# Selection of a crystal by bulk modulus from crystals of four elements

One candidate at a time, PET-MAD-S 1.6+D3(BJ) calculations in UPET give the bulk modulus of 13 crystals of four elements, until one reaches 40.94 GPa within 6.00 GPa. Earlier calculations provide the volumes per atom below for the candidates.

```
candidate           volume per atom (Å³)
KLaBrCl3 (R3m)                    31.027
BeCdSeS (R3m)                     20.698
ZnCdHg8S10 (C222)                 24.897
NbReMo2S8 (Pm)                    18.011
In2BiSbTe6 (Cm)                   32.100
Ba2TiSnO6 (P4/mmm)                13.327
Sb4SeS3I4 (Pm)                    30.486
Al2B3As2P3 (Cm)                   15.340
ZrPtSe2S2 (Pm)                    22.167
Mg2ZnCdTe4 (P-4m2)                32.045
In8Te2Se5S (P3m1)                 30.441
MgZnAsI (P3m1)                    28.456
AlGa2In3N6 (Cm)                   13.061
```

In crystals of four elements, earlier results link a larger volume per atom mostly to a lower bulk modulus. This trend guides which candidate comes next. The first candidate is KLaBrCl3, with a bulk modulus of 24.40 GPa. Since the value falls short of the target, MgZnAsI follows, with a smaller volume per atom (28.456 Å³) and a result of 29.47 GPa. The last two results, joined by a straight line, point to a volume per atom of about 22.640 Å³. The nearest candidate left is ZrPtSe2S2 (22.167 Å³), which gives 35.65 GPa. This is within tolerance of the target, 40.94 GPa, so this crystal is the one sought. The search took three runs.